I want to find which of 8 crystals of space group P3m1 has a density of states near the Fermi level of 0.226 states/eV per atom, within 0.020 states/eV per atom. I calculate the density of states near the Fermi level one candidate at a time with LDA in VASP. The crystal structures were relaxed beforehand with rVV10, not with the method used here. The candidates and their mean atomic masses, which are already known:

```
candidate,mean atomic mass (u)
SiC,20.0
SnC,65.4
WSnS4,71.8
WSnTe4,135.5
TaC,96.5
TiC,29.9
Si3SnPbC3,55.8
WSnSe4,103.1
```

For crystals of space group P3m1, earlier results suggest that the density of states near the Fermi level is mostly higher when the mean atomic mass is higher. I pick the next candidate with this in mind. Starting with WSnTe4, I obtain a density of states near the Fermi level of 0.678 states/eV per atom. To bring the value down I go to a lower mean atomic mass: Si3SnPbC3 at 55.8 u gives 0.225 states/eV per atom. This is the crystal I was looking for.